For TiVO4 (Cmmm), I searched for the biaxial strain in the (100) plane that gives a density of 4.231 g/cm³, within 0.007 g/cm³. The runs used PET-OMat-S in UPET 0.3.1. I can only run it at -0.75, 0, +0.75 and +1.5 %.

The first run, at 0 %, gives 4.285 g/cm³.

Right now the value is too high. Since stretching a crystal usually lowers its density, I moved to +0.75 %. The value there is 4.235 g/cm³.

That result meets the target within the tolerance. No further runs are needed.